### A worked example: the volume per atom of Mg7PbTe2Se6 (Amm2) as a function of the strain along [001] under uniaxial stress

The task: find the strain along [001] under uniaxial stress at which Mg7PbTe2Se6 (Amm2) has a volume per atom of 29.329 Å³, give or take 0.010 Å³. Calculations with PBEsol, run in the unnamed code, will answer it. For this question, the allowed settings are -2.4, -1.2, 0, +1.2 and +2.4 %. A run at any other setting is not possible.

To begin, a run at 0 % yields 29.232 Å³. So far the value is too low. Since stretching a crystal usually gives it more volume, the next setting should lie on the side this points to, so we try +2.4 %. It gives 29.329 Å³. We are now within the tolerance, which ends the search after two runs.